At which share of Se replaced by S does the density of SrSe (rock salt) come to 4.370 g/cm³, within 0.040 g/cm³? We answer this with LAK calculations in VASP. Runs are available at 0, 25, 50, 75 and 100 % and at no other setting.

We start at 50 % and obtain 3.979 g/cm³. Too low so far. Lacking a direction from a single run, we calculate at 0 % and obtain 4.376 g/cm³. This falls inside the tolerance, and no further run is needed. Interpolating between the runs, we expect exactly 4.370 g/cm³ at about 0.8 %.